To find the share of S replaced by Te that brings the volume per atom of GaIn3Se2S2 (P3m1) to 26.81 Å³ within 0.20 Å³, a series of PBE+D3(BJ) calculations was run in VASP. Calculations are, however, available only at 0, 16.7, 50, 83.3 and 100 %, so the answer must be drawn from these settings alone.

The calculation at 100 % returns 31.27 Å³. At the extreme setting tried first, the value came out too high. This leaves only the settings on one side of it, and of these 83.3 % is the next to be tried, yielding 30.61 Å³. Since the previous step fell short, the setting is advanced to 50 %, where the result is 29.23 Å³. Continuing in the same direction to 16.7 %, one obtains 27.64 Å³. The change was in the right sense but too small, and 0 %, beyond the last setting, is tried next. This yields 26.78 Å³. The search ends at 0 %, which gives 26.78 Å³ and thus meets the target of 26.81 Å³. It required five runs. The runs, interpolated, suggest that 26.81 Å³ itself corresponds to approximately 0.6 %.